## Picking out one of the crystals of space group I-42d by its shear modulus

Using VASP 6.6.1 with PBE, I went through 8 crystals of space group I-42d one at a time to find one with a shear modulus of 106 GPa, within 4 GPa. For each candidate, the formation energy from earlier calculations is as follows.

\begin{tabular}{lr}
\hline
candidate & formation energy (eV/atom) \\
\hline
LiInSe2 & -0.88 \\
LiInTe2 & -0.64 \\
LiInS2 & -0.95 \\
LiBS2 & -0.80 \\
BeSiAs2 & -0.21 \\
SiS2 & -0.63 \\
ZnCdTe2 & -0.46 \\
GeSiC2 & 0.05 \\
\hline
\end{tabular}

Among crystals of space group I-42d, a higher formation energy has mostly gone with a higher shear modulus in earlier results, so the search uses that as a guide.

1. LiBS2 goes first and comes out at 39 GPa.
2. The result is below the target, so the next candidate should have a higher formation energy. BeSiAs2 has -0.21 eV/atom and comes out at 58 GPa.
3. That's too low, so next is a crystal with a higher formation energy: GeSiC2, at 0.05 eV/atom. It gives 166 GPa.

Nothing found after three runs. The goal was 106 GPa, and the results point to a formation energy somewhere between -0.21 eV/atom and 0.05 eV/atom. No candidate left to try sits in that range. The nearest value came from BeSiAs2, with 58 GPa.